Finding the biaxial strain in the (0001) plane that gives Mo2TeSeS2 (P3m1) the wanted band gap

I want to know at which biaxial strain in the (0001) plane the band gap of Mo2TeSeS2 (P3m1) comes to 0.411 eV, within 0.020 eV. To find out, I run LDA calculations in SIESTA. For this question, I am limited to -3, -1.5, 0, +1.5 and +3 %.

I begin at −1.5 %, which gives 0.349 eV.

The value is too low. With only one run I cannot tell in which direction to move, so I try +1.5 % next and obtain 0.198 eV.

A linear estimate based on the last two runs gives about −2.7 %. Since −3 % is the nearest setting available, I run it and find 0.413 eV.

The result is close enough to the target, so I end the search after three runs.

Here, in the order in which I made them, are all the runs discussed so far.

| strain (%) | band gap (eV) |
|---|---|
| −1.5 | 0.349 |
| 1.5 | 0.198 |
| −3 | 0.413 |